## Matching a desired minimum direct gap within a set of single layers

Among 13 single layers, I looked for one with a minimum direct gap of 1.52 eV within 0.04 eV, calculating the minimum direct gap with optB86b-vdW in VASP for one candidate at a time.

Table 1 lists the mean nearest-neighbour distance of each candidate, taken from earlier calculations.

| candidate | mean nearest-neighbour distance (Å) |
|---|---|
| SnSeS | 2.645 |
| SnSe | 2.724 |
| BP | 1.854 |
| SbAsTeSe2 | 2.789 |
| BiSbSe3 | 2.872 |
| BN | 1.450 |
| MoS2 | 2.406 |
| WTeS | 2.530 |
| GeSb2Te2Se2 | 2.868 |
| SnTe | 2.918 |
| InSbTeSe2 | 2.830 |
| SiSeS | 2.384 |
| SnS | 2.581 |

Among single layers, a larger mean nearest-neighbour distance has in earlier calculations mostly gone together with a smaller minimum direct gap, and I relied on this to choose the next candidate.

The first candidate was SnSeS, for which I obtained a minimum direct gap of 1.34 eV. With the result too low, I selected SnS, which has a smaller mean nearest-neighbour distance of 2.581 Å. It yielded 1.40 eV. The result lies below the target, which calls for a smaller mean nearest-neighbour distance. I took WTeS, at 2.530 Å, and its calculation gave 1.61 eV. The search did not yield a crystal with the target value of 1.52 eV. From the trend in my results and the rule I followed, the mean nearest-neighbour distance of such a crystal should lie between 2.530 Å and 2.581 Å, but no candidate that I have not yet computed falls there. The closest was WTeS, with 1.61 eV.